Task: find the biaxial strain in the (001) plane that brings the band gap of Na6WSnO8 (P2) to 2.721 eV. The result may deviate by 0.010 eV. We compute with PBEsol in the unnamed code. Only the following settings can be computed: -1.2, 0, +1.2 and +2.4 %.

A run at 0 % comes first. It returns 2.648 eV.

The value lies below the target. The direction is not yet known. So we try −1.2 %, which gives 2.725 eV.

This is within the tolerance. The search ends.

Between the runs, the value would be exactly 2.721 eV near −1.14 %.